**Biaxial strain in the (0001) plane and the mean nearest-neighbour distance of LiAlO2 (R-3m): locating a target value**

The task is to find the biaxial strain in the (0001) plane at which LiAlO2 (R-3m) has a mean nearest-neighbour distance of 2.0011 Å. A deviation of 0.0020 Å is allowed. Each run is a calculation with PBE, done in VASP. The runs can be done at -1, 0, +1 and +2 %. No other settings are possible.

First, a run at 0 %. This gives 1.9774 Å. The value so far is too low. We know that stretching a crystal usually moves its atoms apart. So the next setting is +2 %, on the side this points to. It gives 2.0001 Å. The result lies within the tolerance. We are done after two runs.